The question here is which of 8 crystals that contain aluminium has a c-axis lattice thermal conductivity at 300 K of 13.3 W/(m K), within 0.9 W/(m K). We calculate the c-axis lattice thermal conductivity at 300 K for one candidate at a time, using r2SCAN in the unnamed plane-wave code.

For every candidate we already know the mean atomic mass, as listed below.

| candidate | mean atomic mass (u) |
|---|---|
| Al3Ga2InSb6 | 88.81 |
| AlIn2As3 | 80.23 |
| Al5GaAs6 | 54.51 |
| Al6Sb2AsP3 | 47.77 |
| Al5GaN6 | 24.06 |
| Al5GaSb6 | 77.93 |
| Al6SbAs3P2 | 47.53 |
| Al5GaP6 | 32.54 |

In crystals that contain aluminium, as earlier results show, the c-axis lattice thermal conductivity at 300 K mostly decreases as the mean atomic mass becomes higher. This served as our guide in the search.

The search begins with Al6SbAs3P2. Its c-axis lattice thermal conductivity at 300 K is 17.6 W/(m K).

Since the value is too high, the next choice is Al6Sb2AsP3, with a higher mean atomic mass of 47.77 u. Its result is 13.8 W/(m K).

Since this crystal meets the target, we stop here.